This search looked among 8 crystals that contain strontium for one with a bulk modulus of 127 GPa, within 2 GPa. Candidates were calculated one after another using PBEsol+D3(BJ) in SIESTA.

For each candidate, the mean nearest-neighbour distance from earlier calculations is given here.

| candidate | structure | mean nearest-neighbour distance (Å) |
|---|---|---|
| SrMg3O4 | Pm-3m | 2.27 |
| BaSrAgSbO6 | I-4 | 2.14 |
| SrBiSbO6 | P312 | 2.10 |
| SrMgO2 | P4/mmm | 2.38 |
| Sr3MgO4 | Pm-3m | 2.48 |
| SrF2 | fluorite | 2.47 |
| SrO | rock salt | 2.55 |
| Sr6SnPbO2 | Fm-3m | 2.73 |

Among crystals that contain strontium, a larger mean nearest-neighbour distance mostly went with a lower bulk modulus in earlier results, and the search made use of this.

The search started from Sr3MgO4, which gave 108 GPa. Being too low, this pointed to a crystal with a smaller mean nearest-neighbour distance. The choice was SrMg3O4, with 2.27 Å, and it gave 125 GPa. This crystal met the target of 127 GPa and was therefore the one sought.